The task: find the biaxial strain in the (001) plane at which Ta3Nb4VN8 (Cm) has a strain normal to the plane of 0.5 %, within 0.1 %. We use PBEsol in the unnamed plane-wave code for each run. Only a fixed set of settings can be run: -2.4, -1.2, +1.2 and +2.4 %.

Our first setting is +1.2 %. It gives -0.5 %. With the value too low, we look to what we know: a crystal that is stretched in a plane usually gets thinner across it. This points to -1.2 %, which gives 0.5 %. The search ends here, after two runs, since this result meets the target within the tolerance.